To find which of 11 crystals that contain tellurium has a volume per atom of 38.36 Å³ within 0.70 Å³, I calculated the candidates one by one using the unnamed code at the PBE level. The following table gives the known mean atomic mass for every candidate.

| candidate | structure | mean atomic mass (u) |
|---|---|---|
| Ti2TeO | P-3m1 | 59.83 |
| Be2CdTe3 | I-4m2 | 85.54 |
| Bi2Te2O | I-4m2 | 137.83 |
| CdTe5 | P6/mmm | 125.07 |
| HgTe | Pm | 164.09 |
| GeSb2Te4 | Cm | 118.08 |
| Zn3CdTe4 | P-43m | 102.37 |
| Mg5Te2 | R3m | 53.82 |
| AsTe5 | R-3m | 118.82 |
| MgNiTe2 | P-3m1 | 84.55 |
| RbNa3Te2 | I4/mmm | 68.27 |

For crystals that contain tellurium, earlier results indicate that the volume per atom is mostly larger where the mean atomic mass is higher. I chose the candidates accordingly. I began with Mg5Te2, which gave 26.12 Å³. As the result was below the target, the next candidate needed a higher mean atomic mass. Zn3CdTe4, with 102.37 u, gave 31.07 Å³. To bring the value up, I chose CdTe5, whose mean atomic mass is higher at 125.07 u. Its result was 38.63 Å³. This crystal is the one that was sought, and the search ended after three runs.